### The strain along [001] under uniaxial stress at which AgCl (rock salt) reaches a given density

The task here is to find the strain along [001] under uniaxial stress at which the density of AgCl (rock salt) comes to 5.47 g/cm³, within 0.01 g/cm³. We answer it by calculation with GFN1-xTB in tblite 0.8.0. Calculations are available only at the following settings: -1.5, 0, +1.5 and +3 %.

At +3 %, the starting point, the result is 5.40 g/cm³. It helps here to recall that stretching a crystal usually lowers its density. The value obtained so far is too low, so the next run uses 0 %, on the side this indicates, and yields 5.48 g/cm³.

At 0 % we obtain 5.48 g/cm³, which meets the target of 5.47 g/cm³. The search took two runs. Exactly 5.47 g/cm³ would lie, by interpolation between the runs, at about +0.38 %.